At which biaxial strain in the (001) plane does the mean nearest-neighbour distance of LuAl3 (Cu3Au type) come to 2.9714 Å, within 0.0020 Å? We settle this by calculations with PBE in Quantum ESPRESSO 7.5. Calculations are available only at the following settings: -1, 0, +1 and +2 %.

The first run, at 0 %, gives 2.9650 Å. The value so far is too low. Since stretching a crystal usually moves its atoms apart, the next setting to try is +2 %, which gives 2.9800 Å.

From a linear estimate based on the last two runs, the target should be reached near +0.9 %. The closest setting we can use is +1 %, and it yields 2.9722 Å. This is close enough to 2.9714 Å to end the search, which took three runs in total.